Using VASP at the PBEsol level, we search for the strain along [1-100] under uniaxial stress at which the volume per atom of LiBr (wurtzite) equals 24.211 Å³ within 0.010 Å³. In the present work, only the settings -4.5, -3, -1.5 and 0 % were accessible to calculation.

At 0 %, the first result is 24.503 Å³. The value obtained so far is too high. Since stretching a crystal usually gives it more volume, the next run used −1.5 %, which gave 24.410 Å³. From a linear estimate through the last two points, the target is expected near −4.7 %. We therefore run at −4.5 %, the closest available setting, and obtain 24.210 Å³. With this result inside the tolerance, the search is complete after three runs in total.

The table below lists each of the runs discussed, in the order of execution.

| strain (%) | volume per atom (Å³) |
|---|---|
| 0 | 24.503 |
| −1.5 | 24.410 |
| −4.5 | 24.210 |